The aim is to find the biaxial strain in the (100) plane at which the minimum direct gap of SiO2 (rutile) comes to 4.92 eV, within 0.02 eV, using PBE calculations in SIESTA. Calculations can be carried out only at the following settings: -1, -0.5, 0, +0.5 and +1 %.

The first run, at −0.5 %, gives 5.03 eV. The result lies above the target, but one run cannot tell which way to move. At +0.5 %, the second run gives 4.80 eV. The last two runs, joined by a straight line, put the target near −0.02 %. 0 % is the closest available setting and gives 4.91 eV. This meets the target of 4.92 eV within the tolerance, and no further runs are needed after three runs.